Among 12 crystals of space group Pm, which has a longitudinal speed of sound of 7.0 km/s, within 0.1 km/s? To find out, we calculated the longitudinal speed of sound of one candidate at a time with PET-OMAD-S in UPET 0.3.1. The mean atomic mass of every candidate is known in advance and is listed below.

| candidate | mean atomic mass (u) |
|---|---|
| Cd3HgTe3S | 119 |
| Ti3VSi2Ge2 | 49 |
| Sc3Ga3In2N8 | 43 |
| TaNbSe3 | 102 |
| ZrTi3Si4 | 43 |
| AlCu2Ag | 65 |
| AlGa3Sb3P | 79 |
| Cd4TeSeS2 | 90 |
| Cu3PS4 | 44 |
| TaNbC2 | 74 |
| ZrTiMo2Si4 | 55 |
| Ti3TaSi3Ge | 60 |

Among crystals of space group Pm, a higher mean atomic mass mostly goes with a lower longitudinal speed of sound, according to earlier results. This guides which candidate to try next.

The first candidate is Cd3HgTe3S, whose longitudinal speed of sound comes out as 3.1 km/s.

Too low a value calls for a lower mean atomic mass. The next candidate is ZrTiMo2Si4, at 55 u, and it gives 7.0 km/s.

With this result, the crystal is identified after two runs.